# AlGaIn2O6 (P-6m2): reaching a set mean nearest-neighbour distance by adjusting strain along [0001] under uniaxial stress

My target is a mean nearest-neighbour distance of 1.980 Å for AlGaIn2O6 (P-6m2), with a tolerance of 0.001 Å. I vary the strain along [0001] under uniaxial stress and calculate each setting with PBE in VASP 6.6.1. My runs are restricted to -1.6, -0.8, 0, +0.8 and +1.6 %.

I started at -1.6 %, which gives 1.976 Å. The value so far was too low. Since stretching a crystal usually moves its atoms apart, I moved to 0 %, on the side this points to, and obtained 1.985 Å.

Fitting a line to the last two runs puts the target at about -0.89 %, so I went to -0.8 % as the nearest setting. It gives 1.980 Å. Since this is within the tolerance, no further runs were needed.

The table below lists all the runs I have described so far, in the order I made them.

```
strain (%)  mean nearest-neighbour distance (Å)
-1.6                                      1.976
0                                         1.985
-0.8                                      1.980
```